Question: which biaxial strain in the (11-20) plane gives MgB2 (P6/mmm) a product of resistivity and mean free path of 8.63 ×10⁻¹⁶ Ω m², to within 0.02 ×10⁻¹⁶ Ω m²? Runs with the unnamed plane-wave code at the PBEsol level settle it. No setting other than -2.4, -1.6, -0.8 and 0 % can be run.

The first run, at 0 %, gives 8.96 ×10⁻¹⁶ Ω m². With the first run at an extreme setting and its value too high, the search can only continue to one side. -0.8 % gives 8.80 ×10⁻¹⁶ Ω m².

From a straight line through the last two runs, the estimate is -1.65 %. The run at -1.6 %, nearest to it, gives 8.63 ×10⁻¹⁶ Ω m². That is within tolerance, so no further run is needed. The search took three runs.